PBE calculations in GPAW are used to find the biaxial strain in the (110) plane at which FeCoMo4B4 (P4/m) has a density of 8.73 g/cm³, to within 0.02 g/cm³. The available settings are -2, -1, 0, +1 and +2 %, and no runs can be made at other values.

Run 1 at 0 % yields 8.63 g/cm³. So far the result is too low. Because stretching a crystal usually lowers its density, the search moves to −1 %. The result there is 8.74 g/cm³. This is within the tolerance, so the search ends.